### Finding the pressure that gives Mg4Ga2O7 (P6_3/mmc) a chosen lattice parameter c

Problem: find the pressure for which the calculated lattice parameter c of Mg4Ga2O7 (P6_3/mmc) lies within 0.0500 Å of 31.9274 Å. Method: MACE-MPA-0, in MACE. Only the following settings are available for runs: 0, 4, 8 and 16 GPa.

A first calculation at 0 GPa yields 33.0409 Å. Here pressure usually shortens the lattice parameters. With the value so far too high, that places the next run at 4 GPa, and the result there is 32.7321 Å. A straight line through the last two runs reaches the target at about 14.4 GPa. The nearest available setting is 16 GPa, which gives 31.9440 Å. This result is close enough to the target of 31.9274 Å, and we stop here after three runs.